Among 11 crystals that contain indium, I looked for one with an effective hole mass of 0.17 mₑ, within 0.01 mₑ. I calculated the effective hole mass with PBE+D3(BJ) in the unnamed plane-wave code, one candidate at a time. The table below lists the band gap of each candidate, taken from earlier calculations.

```
candidate       structure  band gap (eV)
GaInSe2                Pm          0.474
Al6In2Te2Se3S3       P3m1          0.771
In6TeSe3S2             Cm          0.478
In8TeSe6S              Cm          0.303
In4Se3S                Pm          0.423
In8Se7S                Cm          0.339
In8Se5S3               Pm          0.523
In4TeSe2S              Pm          0.324
Al2GaIn3Se6            Cm          1.027
InS                P6_3mc          0.751
GaIn3SeS3              Pm          0.693
```

Earlier results show that, among crystals that contain indium, a larger band gap mostly goes with a larger effective hole mass. This guided which candidate I tried next. First I calculated In4Se3S and got 0.15 mₑ. Too low. I picked In6TeSe3S2 next, with a larger band gap of 0.478 eV, and obtained 0.17 mₑ. Since this result is within the tolerance, I stopped here. This is the crystal the search was for.